Calculations with PET-OMAD-S in UPET, made one candidate at a time, are used to find which of 13 crystals of space group P2_1/m that contain silicon reaches a lattice parameter b of 3.579 Å, within 0.020 Å.

For every candidate, the mean atomic mass is known in advance:

| candidate | mean atomic mass (u) |
|---|---|
| PtIrSi2 | 110.87 |
| Si2CN4 | 17.74 |
| ZrSi2N4 | 29.06 |
| Ni2SiGe | 54.53 |
| NiPtSiGe | 88.62 |
| Si2GeN4 | 26.40 |
| PdPtSi2 | 89.42 |
| MoSiGe | 65.55 |
| TiTaSi4 | 56.86 |
| CoPdSi2 | 55.38 |
| Si2SnN4 | 32.99 |
| Ti2SiC | 33.96 |
| Si2PbN4 | 45.63 |

Earlier results for crystals of space group P2_1/m that contain silicon show that those with a higher mean atomic mass mostly have a larger lattice parameter b as well, which helps to guide the choice.

For CoPdSi2, the first crystal calculated, the lattice parameter b is 3.374 Å.

Too low, so we turn to a higher mean atomic mass, choosing MoSiGe (65.55 u), which gives 3.375 Å.

To bring the value up, the next choice has a higher mean atomic mass: NiPtSiGe, at 88.62 u, giving 3.549 Å.

A linear estimate from the two latest results places the target at about 92.60 u in mean atomic mass. PdPtSi2, at 89.42 u, is the closest remaining candidate, giving 3.549 Å.

That is too low, so the next candidate should have a higher mean atomic mass: PtIrSi2, with 110.87 u. It gives 3.565 Å.

This crystal is the one the search set out to find.